# Matching a desired maximum zone-centre phonon frequency without LO shift within a set of crystals that contain niobium

Among 12 crystals that contain niobium, one with a maximum zone-centre phonon frequency without LO shift of 320.2 cm⁻¹ (tolerance 20.0 cm⁻¹) is sought. Candidates are calculated one after the other with MACE-MPA-0 in MACE.

Previous calculations have established the mean nearest-neighbour distance of each candidate. These values are collected here.

| candidate | structure | mean nearest-neighbour distance (Å) |
|---|---|---|
| Ta3NbSe10 | P4mm | 2.4637 |
| NbAlRu2 | Heusler | 2.6826 |
| YTaNbAlO8 | P2 | 1.9461 |
| NaTaNbAgO6 | R3 | 2.0289 |
| K3TaNb2O9 | Amm2 | 2.1024 |
| NbAlSiGeO8 | I-4m2 | 1.7502 |
| NbWGe4 | C2/m | 2.7484 |
| K3TaNb2O9 | Cmmm | 2.1871 |
| NbAl2Pt | I-4m2 | 2.7078 |
| NbMnC2 | P6_3/mmc | 2.0961 |
| Zr2HfNbO8 | I-4 | 2.0256 |
| NbW2MoC4 | Pmm2 | 2.1968 |

In earlier results for crystals that contain niobium, crystals with a larger mean nearest-neighbour distance were mostly found to have a lower maximum zone-centre phonon frequency without LO shift. This is taken into account when selecting the next candidate.

The first candidate is K3TaNb2O9 (Cmmm), and its maximum zone-centre phonon frequency without LO shift comes out as 824.9 cm⁻¹.

Since the value is too high, the next candidate is NbWGe4, with a larger mean nearest-neighbour distance of 2.7484 Å. Its result is 230.0 cm⁻¹.

A straight line through the last two results places the target at a mean nearest-neighbour distance of about 2.6633 Å. The closest remaining candidate is NbAlRu2 (2.6826 Å), which gives 316.6 cm⁻¹.

It matches the target of 320.2 cm⁻¹ within the tolerance, and the search stops after three runs.